Exercise: which of 15 crystals of 5 elements has a minimum direct gap of 3.46 eV, within 0.10 eV? The minimum direct gap is calculated with PBE in GPAW, one candidate at a time. The structures had been relaxed beforehand with a different method, r2SCAN.

The table below lists the mean atomic mass of each candidate, known in advance.

```
candidate              mean atomic mass (u)
BaSrHfTiO6 (F-43m)                    54.73
CsRbSiI5Br (Imm2)                    106.76
ZrHfTiPb3O9 (P3m1)                    72.21
MgZn2CdTe2Se2 (Cmm2)                  85.08
ZnBe5Cd3Hg3S12 (P31m)                 59.76
MgCdSiGeO6 (R3)                       33.34
Zn2BeCdTe2Se2 (Cmm2)                  83.17
Mg3Si2Ge2SnN8 (P1)                    31.57
Mg3ZnSi2Ge2N8 (P1)                    28.24
BaSrHfPbO6 (F-43m)                    70.66
Ba2SrSi6N2O12 (P3)                    32.64
Hf4SiGeSn2O16 (P-4m2)                 54.50
MgHfCdGeO6 (R3)                       48.38
Rb2SnI4BrCl (I4mm)                   101.40
Zn2CdHgTe2Se2 (Cmm2)                 107.11
```

Guide: in earlier results for crystals of 5 elements, the minimum direct gap is mostly smaller where the mean atomic mass is higher.

1. The first candidate is ZnBe5Cd3Hg3S12, with a minimum direct gap of 0.81 eV.
2. Since the value is too low, Mg3Si2Ge2SnN8 follows, its mean atomic mass being lower at 31.57 u. It yields 1.95 eV.
3. This is too low, so a crystal with a lower mean atomic mass comes next: Mg3ZnSi2Ge2N8, with a mean atomic mass of 28.24 u. It gives 3.42 eV.

The search ends here: this crystal is the one sought, after three runs.